Task: find the thickness of a film with (110) faces at which KCl (CsCl type) has a band gap of 4.23 eV, within 0.01 eV. The runs use PBE+D4 in CP2K. We can run the calculation at 8.1, 10.9, 13.6 and 16.3 Å only.

Start at 8.1 Å. The result is 4.14 eV. Run one used an end setting and came out too low. That leaves settings on one side only. Next is 10.9 Å, which gives 4.23 eV. This is within the tolerance of the target value. We stop here after two runs.